This search varies the biaxial strain in the (0001) plane for BN (wurtzite). The target volume per atom is 6.07 Å³, within 0.03 Å³. Each run is a calculation with PBEsol in Quantum ESPRESSO. The available settings are -3, -1.5, 0, +1.5 and +3 %. No other setting can be run.

The search starts at +3 %. The result is 6.22 Å³.
Result so far: too high. From physics, stretching a crystal usually gives it more volume. The search therefore continues with +1.5 %, which gives 6.05 Å³.
This matches 6.07 Å³ within the tolerance. The search stops after two runs.